Searching crystals of space group Cmcm that contain oxygen for a chosen band gap

The search is for one of 12 crystals of space group Cmcm that contain oxygen with a band gap of 2.477 eV, give or take 0.200 eV. Each candidate is calculated in turn with HSE06@PBE in GPAW. Before these calculations, the structures had been relaxed with r2SCAN. To guide the search, the mean atomic mass of each candidate is listed below:

```
candidate,mean atomic mass (u)
BaZnSO,62.7
ZrAl2O5,28.1
CaHf2O5,59.6
CsAuO,115.3
SrZrO3,45.4
PbZrO3,69.3
BaSO4,38.9
La3NbO7,56.5
NaSbO3,38.5
SrHfO3,62.8
CaSeO4,30.5
MgSO4,20.1
```

Earlier results for crystals of space group Cmcm that contain oxygen offer a useful guide: those with a higher mean atomic mass mostly have a smaller band gap.

We start with PbZrO3, which comes out at 3.128 eV. The result is above the target, so we turn to a crystal with a higher mean atomic mass, namely CsAuO (115.3 u), which gives 2.493 eV. CsAuO meets the target with 2.493 eV, after two runs.